The question is which pressure gives Se2C (P4_2/mnm) a minimum direct gap of 3.01 eV, with a tolerance of 0.05 eV. mTASK calculations in VASP 6.6.1 settle it. The structures used here had earlier been relaxed with HSE06+D3. The choice is limited to 0, 1, 2 and 3 GPa, since calculations are possible at these settings and at no others.

The first run, at 3 GPa, gives 2.55 eV. Since the first run already used an end setting and fell short, the remaining candidates all lie on one side of it. Of these, 1 GPa was tried next and gave 3.01 eV. That result is within the tolerance, and the search stops after two runs.